Which strain along [100] under uniaxial stress yields a maximum zone-centre phonon frequency without LO shift of 964.43 cm⁻¹ (within 0.70 cm⁻¹) for V2MoO8 (Cmm2)? We answer with PBEsol calculations in the unnamed code. The set of possible settings consists of -1, 0, +1 and +2 % and nothing in between.

The search begins at 0 %, which gives 969.82 cm⁻¹. This exceeds the target, and one point cannot tell the direction. A second run at -1 % gives 976.15 cm⁻¹. A linear estimate puts the target at about +0.9 %. The closest available setting is +1 %, which yields 964.06 cm⁻¹. The result meets the target 964.43 cm⁻¹ within the tolerance, and we stop here after three runs.